Using PBEsol in Quantum ESPRESSO, we search for the thickness of a film with (110) faces that gives GeSnSeS (Pmc2_1) a band gap of 0.81 eV, within a tolerance of 0.03 eV. Only the settings 5.8, 8.8, 11.7 and 14.6 Å can actually be computed here.

At 14.6 Å, the first result is 0.74 eV. We started at the edge of the range and landed too low. From here the search can only go one way, so we try 11.7 Å. This gives 0.81 eV. That meets the target, so we stop after two runs.